Selecting among crystals of four elements by formation energy

Among 11 crystals of four elements, one is sought whose formation energy is -0.777 eV/atom, within 0.100 eV/atom. Each candidate is calculated in turn, using PBE in CP2K.

Below, the volume per atom of each candidate is given. All values stem from earlier calculations.

| candidate | structure | volume per atom (Å³) |
|---|---|---|
| NiPtRu6Si4 | Pm | 13.28 |
| La2Pt2SiGe | Imm2 | 23.09 |
| Al2InSbAs2 | I-4m2 | 27.75 |
| YPbPS | P4/mmm | 24.63 |
| Sr2NiWO6 | Fm-3m | 12.58 |
| Y2AlInO6 | R3 | 12.71 |
| Ca2VBiO6 | I4/m | 13.54 |
| Si3GeSnC3 | Pm | 14.61 |
| CsTeSeO6 | Imma | 15.56 |
| AlInSbN | R3m | 22.45 |
| Sr2SnPbO6 | P4/mmm | 15.18 |

The choice is guided by earlier results. For crystals of four elements, those with a larger volume per atom mostly show a higher formation energy.

The search starts with Sr2SnPbO6. It gives -1.780 eV/atom. The result is too low. The next candidate is AlInSbN, with a larger volume per atom of 22.45 Å³. It gives -0.004 eV/atom. Since this is too high, CsTeSeO6 is chosen next. Its volume per atom, 15.56 Å³, is smaller. It gives -0.719 eV/atom. So this crystal meets the target of -0.777 eV/atom. The search stops.